# Strain along [100] under uniaxial stress required for a given density of Nb2AsP (Cm)

The aim is to find the strain along [100] under uniaxial stress at which the density of Nb2AsP (Cm) reaches 7.157 g/cm³, within 0.007 g/cm³. This is determined with PBE calculations in VASP. Runs are available at -2, -1, 0, +1 and +2 % and at no intermediate or further settings.

At −2 %, the first calculation gives 7.261 g/cm³. Because stretching a crystal usually lowers its density, a value that is too high indicates which side to search. The next setting was 0 %, and the result was 7.194 g/cm³.

From the last two runs, a linear estimate gives roughly +1.1 %. The next run is therefore at +1 %, the nearest possible setting, and gives 7.159 g/cm³. Since this is close enough to 7.157 g/cm³, the search is complete.

All runs described above are summarised in the following table in chronological order.

| strain (%) | density (g/cm³) |
|---|---|
| −2 | 7.261 |
| 0 | 7.194 |
| 1 | 7.159 |